Finding the pressure at which KYS2 (R-3m) reaches a target maximum zone-centre phonon frequency without LO shift

Find the pressure at which KYS2 (R-3m) has a maximum zone-centre phonon frequency without LO shift of 270 cm⁻¹, within 1 cm⁻¹. The runs use PBE in ABINIT. Runs are possible only at 0, 1, 2 and 3 GPa.

A first run at 0 GPa yields 264 cm⁻¹.

The first run, at an end of the range, falls short, so the remaining candidates all lie on one side of it. The next, 1 GPa, yields 270 cm⁻¹.

This lies within the tolerance, so the search ends after two runs.